Target: a band gap of 3.122 eV for AlAgS2 (P6_3/mmc), within 0.020 eV. Setting varied: biaxial strain in the (0001) plane. Each run is calculated with DSH in the unnamed code. The crystal structures were relaxed beforehand with a different method, r2SCAN. Runs are available only at the following settings: 0, +1, +2 and +3 %.

The first run, at 0 %, gives 2.989 eV. Only settings on one side of the first run remain, since that run sat at the end of the range and fell below the target. Running +1 % gives 3.085 eV. The result moved toward the target but fell short, so the next run is at +2 %, further on. It gives 3.171 eV. Between +1 % and +2 % the result passes the target of 3.122 eV, but both values stay outside the tolerance and no further setting is available. The best result is 3.085 eV, at +1 %. A straight line through the two results reaches the target at about +1.4 %.